A worked search: effective hole mass across sheets that contain hafnium

Which crystal should we pick? The candidates are 9 sheets that contain hafnium. The goal is an effective hole mass of 0.369 mₑ, within 0.090 mₑ. We compute the effective hole mass of each candidate separately, with PBE+D3(BJ) in VASP 6.6.1.

Earlier calculations give the band gap of each candidate. They are listed below.

```
candidate            form  band gap (eV)
ZrHf3Se7S        2 layers            0.4
Hf4TiS10         2 layers            0.6
ZrHf3Se8         2 layers            0.3
HfPtSe2S2    single layer            0.5
ZrHf2Ti2S10      2 layers            0.5
Hf4Se5S3         2 layers            0.5
ZrHfN2Cl2    single layer            2.1
ZrHf3N4Cl4       2 layers            2.1
Zr2HfSnS8    single layer            0.9
```

For sheets that contain hafnium, past results show a trend. When the band gap is larger, the effective hole mass is mostly larger as well. We let this guide the search.

1. We start with Hf4Se5S3. The result is 0.193 mₑ.
2. To bring the value up, the next candidate has a larger band gap: Hf4TiS10 (0.6 eV). The result is 0.238 mₑ.
3. With the result below the target, the search moved to Zr2HfSnS8, whose band gap is larger at 0.9 eV, and obtained 0.386 mₑ.

This crystal meets the target, 0.369 mₑ, and we stop after three runs.